The search covers 14 crystals that contain sulfur, looking for a density of states near the Fermi level of 0.483 states/eV per atom with a tolerance of 0.020 states/eV per atom. Each candidate is calculated separately with r2SCAN in Quantum ESPRESSO 7.5. Geometries come from a separate, earlier relaxation with PBEsol. The search can draw on the mean atomic mass, which is known for every candidate:

\begin{tabular}{lr}
\hline
candidate & mean atomic mass (u) \\
\hline
ZrS (rock salt) & 61.6 \\
TiNbS4 (R-3m) & 44.8 \\
LaS (rock salt) & 85.5 \\
CoMo2S4 (C2/m) & 54.2 \\
TiS (NiAs type) & 40.0 \\
YS (rock salt) & 60.5 \\
NiS (NiAs type) & 45.4 \\
ZrMoS5 (I4mm) & 49.6 \\
SrCd2S3 (Cmmm) & 68.1 \\
ScS (rock salt) & 38.5 \\
VMo2S4 (C2/m) & 53.0 \\
YCoS3 (cubic perovskite) & 48.8 \\
CaTi2S4 (P2/m) & 37.7 \\
CaCd2S3 (Cmmm) & 60.2 \\
\hline
\end{tabular}

For crystals that contain sulfur, earlier results link a higher mean atomic mass with a lower density of states near the Fermi level in most cases, which indicates where to look next.

The search opens with TiNbS4, at 0.549 states/eV per atom. With the result above the target, the search moves to a higher mean atomic mass and takes YCoS3 (48.8 u), which gives 0.864 states/eV per atom. YCoS3 does not follow the rule of thumb, since its result lies further from the target. Factors besides the mean atomic mass play a part, and the search continues. A value that is too high calls for a higher mean atomic mass, so SrCd2S3, whose mean atomic mass is 68.1 u, is calculated next, giving 0.078 states/eV per atom. From a linear estimate, the target should correspond to a mean atomic mass of about 58.2 u. Next is CaCd2S3, whose mean atomic mass of 60.2 u is nearest to that, giving 0.126 states/eV per atom. With the result below the target, the search moves to a lower mean atomic mass and takes VMo2S4 (53.0 u), which gives 0.332 states/eV per atom. Joining the last two points by a straight line gives about 47.7 u as the mean atomic mass for the target. Among those left, ZrMoS5 at 49.6 u is nearest, with a result of 0.478 states/eV per atom. This is the crystal that matches 0.483 states/eV per atom, found after six runs.